Pressure required for a specified maximum zone-centre phonon frequency without LO shift in Mg2Sn (antifluorite)

This memo records a search for the pressure at which Mg2Sn (antifluorite) has a maximum zone-centre phonon frequency without LO shift of 241.10 cm⁻¹, within 1.00 cm⁻¹, using r2SCAN in the unnamed code. Calculations can be carried out for 0, 1, 2 and 3 GPa only, and at no other setting.

At 1 GPa, the first result is 231.56 cm⁻¹. The result is below the target. A second run at 3 GPa is needed to see which way to go, and it gives 243.82 cm⁻¹. Since the target falls between the values at 1 GPa and 3 GPa, 2 GPa is chosen next. Result: 237.88 cm⁻¹. The results for the adjacent settings 2 GPa and 3 GPa enclose 241.10 cm⁻¹, yet each lies outside the tolerance. The closest result belongs to 3 GPa and amounts to 243.82 cm⁻¹. Joining the two results by a straight line gives an estimate of about 2.5 GPa for the target.